This search looks for the pressure at which the volume per atom of Na2HgO2 (I4/mmm) comes to 14.71 Å³, within 0.09 Å³, using PBEsol in VASP. The search is limited to the settings 0, 2.5, 5 and 7.5 GPa.

A first run at 0 GPa returns 15.43 Å³.

Because pressure lowers the volume per atom, a result that is too high points to 2.5 GPa as the next setting. That run gives 14.68 Å³. With the result inside the tolerance around the target of 14.71 Å³, the search finishes after two runs.